## Tuning the density of Sr2TiSnO6 (I4/m) through the biaxial strain in the (100) plane

To find the biaxial strain in the (100) plane at which Sr2TiSnO6 (I4/m) attains a density of 5.82 g/cm³, within 0.02 g/cm³, we performed a series of optB88-vdW calculations with CP2K 2026.2. Since runs are possible only at -4.5, -3, -1.5 and 0 %, the answer is restricted to these values.

The search started from 0 %, which gives a value of 5.60 g/cm³. It is known that stretching a crystal usually lowers its density. As the current result was too low, this pointed to -1.5 % as the next setting, and the run there gave 5.71 g/cm³.

A straight line through the last two results reaches the target at about -3.0 %. The nearest available setting is -3 %, which gives 5.82 g/cm³. This is close enough to the target of 5.82 g/cm³ to fall within the tolerance, which ended the search.